Which of 13 crystals that contain iron has a mean nearest-neighbour distance of 1.9457 Å, within 0.0200 Å? Calculations with PBEsol in VASP 6.6.1, one candidate at a time, can find out. Each candidate comes with a known mean atomic mass, shown in the following table.

| candidate | structure | mean atomic mass (u) |
|---|---|---|
| MnGa2Fe | P4/mmm | 63 |
| La2MnFeSi2 | P-4m2 | 74 |
| Fe3Pd | R-3m | 68 |
| FeAg3 | Pmm2 | 95 |
| Li2FeCuO4 | I-4m2 | 25 |
| Fe2Co5Pd3 | P3m1 | 73 |
| Fe2Ni | C2/m | 57 |
| Fe5Ni | C2/m | 56 |
| BaFe3O4 | Cmmm | 46 |
| Fe3NiP | Pm-3m | 51 |
| Fe6CoNi | Amm2 | 57 |
| Ce2FeIrSi2 | P-4m2 | 97 |
| InFeBi2O6 | R3 | 68 |

Previous results offer a hint for crystals that contain iron: where the mean atomic mass is higher, the mean nearest-neighbour distance is mostly larger too.

First up is Ce2FeIrSi2, with a result of 2.5899 Å. Too high, then. Next is BaFe3O4, whose mean atomic mass of 46 u is lower, and it yields 1.9996 Å. Above the target, then. Next in line is Li2FeCuO4, chosen for its lower mean atomic mass of 25 u, and it gives 1.9449 Å. That matches the target of 1.9457 Å, so this crystal is the one sought.